We search 14 crystals that contain zirconium for a crystal with a band gap of 2.1 eV, accepting deviations up to 0.2 eV. Each candidate is calculated separately with r2SCAN in GPAW 26.7.0. The crystal structures were taken from an earlier relaxation with PBE.

The following table lists the mean atomic mass of each candidate, which is already known.

```
candidate	mean atomic mass (u)
Zr3Hf (Cu3Au type)	113
Ca2ZrSnO6 (P4/mmm)	39
YZr2Al3Ni3 (Ima2)	59
BaSrZrTiO6 (F-43m)	46
SrZrHfPbO6 (R3m)	66
ZrTiPb2O6 (P4mm)	65
ZrTiS4 (Pc)	45
Cs2BaZrS4 (P-3m1)	78
ZrSi2 (Cmcm)	49
ZrSiN2O (Cc)	33
Zr2HfC3 (I4/mmm)	66
Y2Zr2O7 (Fd-3m)	43
ZrSiO4 (Cmmm)	31
Zr2GeSn (P3m1)	93
```

Among crystals that contain zirconium, a higher mean atomic mass has in earlier results mostly gone together with a smaller band gap. The search uses this to decide which candidate to try.

The search starts with Zr2GeSn, whose band gap is calculated to be 0.0 eV.

Because the last result is too low, we move to ZrTiPb2O6, whose mean atomic mass of 65 u is lower. The calculation yields 2.1 eV.

That agrees with the target of 2.1 eV closely enough, so this is the crystal in question, and the search stops.